For Si3Ge3SnC (Pmm2), the volume per atom depends on the biaxial strain in the (001) plane. The aim is a volume per atom of 19.11 Å³, within 0.04 Å³. We calculate it with PBEsol in VASP. Calculations are available only at the following settings: -3.6, -2.4, -1.2 and 0 %.

The search starts at -3.6 %, which gives 18.31 Å³. The current value is too low. We recall that stretching a crystal usually gives it more volume. This points to -1.2 % as the next setting, and the calculation gives 18.84 Å³. A linear estimate from the last two results points to about 0.0 %. We take the closest setting, 0 %, and obtain 19.11 Å³. This lies within the tolerance of the target, so the search ends.